The question is which biaxial strain in the (001) plane brings the volume per atom of Si2GeO6 (C2) to 12.431 Å³, within 0.030 Å³. Calculations with PBEsol in GPAW answer it. Runs are available only at -3, -2, -1 and 0 %.

Starting at 0 %, the calculation gives 13.069 Å³. Current result: too high. Because stretching a crystal usually gives it more volume, the search moves to -2 %. Result: 12.646 Å³. A straight line through the last two runs reaches the target at about -3.0 %. The nearest available setting, -3 %, gives 12.437 Å³. This meets the target of 12.431 Å³ within tolerance, so no further runs are needed.